For BeRh (CsCl type), the share of Be replaced by Al was sought at which the density equals 8.97 g/cm³ to within 0.07 g/cm³, using Quantum ESPRESSO 7.5 with LDA. No settings other than 0, 33.3, 66.7 and 100 % are accessible in the calculations.

The first setting tested was 33.3 %, giving 8.78 g/cm³.
Being below the target, this value calls for a second run to show which way to go. At 100 %, 8.40 g/cm³ was obtained.
Since the result departed further from the target, the search was continued on the other side at 0 %, where 9.11 g/cm³ was obtained.
It was found that 8.97 g/cm³ falls between the results for 0 % and 33.3 %, which are neighbouring settings, while neither result is within the tolerance. The search was therefore ended without a match. 0 % is the closest, at 9.11 g/cm³. A linear estimate places the target at about 14 %.

The following table collects every run described in this section, ordered as they were made.

```
share replaced (%)	density (g/cm³)
33.3	8.78
100	8.40
0	9.11
```